Calculations with PET-MAD-S 1.6 in UPET 0.3.1 are used to determine the pressure at which the density of LaS (rock salt) equals 5.539 g/cm³, within 0.009 g/cm³. Calculations are available only at the following settings: 0, 1, 2 and 3 GPa.

The search starts at 3 GPa, with a result of 5.723 g/cm³. It is known that pressure raises the density. As the value was too high, the search moved to 1 GPa, and the result was 5.603 g/cm³. A linear estimate based on the last two runs points to about -0.1 GPa, and the nearest available setting, 0 GPa, yields 5.545 g/cm³. The deviation from the target is within the tolerance. The search therefore ends.